We seek the strain along [100] under uniaxial stress that brings the minimum optical phonon frequency of SiO2 (rutile) to 237.9 cm⁻¹, within 0.5 cm⁻¹, using r2SCAN calculations in VASP. Only the settings -3, -2, -1 and 0 % are available for calculation.

Starting at 0 %: 233.7 cm⁻¹. Since the first run already sat at an end of the range and came out too low, every remaining candidate lies on one side of it. Next: -2 %. Result: 237.6 cm⁻¹. This is within the tolerance, and the search ends.